The question addressed here is what biaxial strain in the (100) plane gives CaLi4B2O6 (Pnnm) a mean nearest-neighbour distance of 1.653 Å, to within 0.001 Å. Each step is a calculation with PBE, carried out in VASP 6.6.1. The available settings are limited to -1.5, 0, +1.5 and +3 %.

Starting at 0 %, the value obtained is 1.643 Å. The value so far is too low. Since stretching a crystal usually moves its atoms apart, the next run used +3 %, which gave 1.658 Å. A straight line through the last two runs reaches the target at about +2.0 %. The nearest available setting is +1.5 %, which gives 1.653 Å. The value is accepted, being within the tolerance, and the search ends.